Finding the strain along [100] under uniaxial stress that sets the minimum direct gap of Al2SeS (Pmn2_1)

For Al2SeS (Pmn2_1), the strain along [100] under uniaxial stress is changed until the minimum direct gap is 1.783 eV, within 0.005 eV. All runs are done with PBE in VASP 6.6.1. Only the values -1.6, -0.8, 0, +0.8 and +1.6 % can be sampled in the calculations.

We start at 0 %. The result is 1.800 eV. The value is too high. A second run, at −0.8 %, is needed to see which way to go. It gives 1.824 eV. A straight line through the last two runs reaches the target at about +0.57 %. The nearest available setting is +0.8 %, which gives 1.773 eV. None of the available settings fits. The target of 1.783 eV lies between the results of the neighbouring settings 0 % and +0.8 %. Neither is close enough. The best is +0.8 %, which gives 1.773 eV. By a straight line, the target would be reached at about +0.50 %.